### Identifying a crystal with the required Fermi velocity among crystals that contain nickel

The aim is to identify which of 10 crystals that contain nickel has a Fermi velocity of 5.907 ×10⁵ m/s, within 0.100 ×10⁵ m/s. The Fermi velocity is calculated for one candidate at a time, using WC in Quantum ESPRESSO.

For all candidates, the volume per atom has already been calculated. The values are collected below.

| candidate | structure | volume per atom (Å³) |
|---|---|---|
| NiRu | P4/mmm | 11.99 |
| Ni2Pt | CdI2 type | 12.35 |
| NiTe2 | CdI2 type | 22.09 |
| AlCoNiIr | F-43m | 12.13 |
| MnNi2Sn | Heusler | 13.38 |
| AlNi3 | Cu3Au type | 10.92 |
| NiGe | CsCl type | 12.63 |
| CoNiPtRu | Pmmm | 12.49 |
| LaNiC2 | Amm2 | 13.58 |
| Ni3Pt | Cu3Au type | 11.73 |

Previous calculations on crystals that contain nickel show a tendency for the Fermi velocity to be higher when the volume per atom is larger. This tendency informs the choice of the next candidate. Starting with NiRu, the result obtained is 3.854 ×10⁵ m/s. Since the result falls short of the target, the next candidate should have a larger volume per atom. LaNiC2, at 13.58 Å³, is selected and yields 2.898 ×10⁵ m/s. The calculation for LaNiC2 moves the result away from the target. Since this contradicts the rule of thumb, the volume per atom cannot be the only relevant factor. The search proceeds with the remaining candidates. As the result is too low, a candidate with a larger volume per atom is taken next. For NiTe2 (22.09 Å³), the calculation gives 5.932 ×10⁵ m/s. This crystal meets the criterion, and no further candidates need to be examined.